Matching a target density within crystals of space group C2 that contain phosphorus

Using PBEsol in VASP, we compute the density of 11 crystals of space group C2 that contain phosphorus one by one until a candidate reaches 5.6 g/cm³ within 0.1 g/cm³. The candidates and their known mean atomic mass are as follows.

| candidate | mean atomic mass (u) |
|---|---|
| Zn4Si3SnP8 | 44.5 |
| AlGa2As2P | 57.9 |
| Ga5As2P3 | 59.1 |
| Tl2CuAgSn4P8 | 81.4 |
| B5As2P3 | 29.7 |
| In5As2P3 | 81.7 |
| Al5As2P3 | 37.8 |
| Ta2AsPO10 | 44.8 |
| Al2Ga2P3Cl3 | 39.3 |
| Ga3InB2P6 | 44.3 |
| VCrP8 | 35.1 |

For crystals of space group C2 that contain phosphorus, a higher mean atomic mass mostly goes with a higher density in earlier results. We use this trend to choose the next candidate. VCrP8 comes first, with a calculated density of 3.9 g/cm³. Since the result is too low, the next candidate has a higher mean atomic mass. Ga5As2P3 (59.1 u) gives 4.7 g/cm³. This is too low, so we turn to a crystal with a higher mean atomic mass: Tl2CuAgSn4P8, with a mean atomic mass of 81.4 u, gives 5.6 g/cm³. This crystal fulfils the criterion, which concludes the search.